To find the pressure at which the volume per atom of Sc2GeTe2Se2 (R-3m) is 25.289 Å³, within 0.100 Å³, I ran a series of calculations with LDA in CP2K 2026.2. I should add that I can only run the calculations at 0, 1, 2, 3 and 4 GPa and at nothing in between.

The first run, at 0 GPa, gave 27.020 Å³. The value so far was too high, and since pressure lowers the volume per atom, the next setting had to lie on the side that corrects this. I chose 2 GPa, which gave 25.317 Å³. Since this lies within the tolerance, the search was complete after two runs.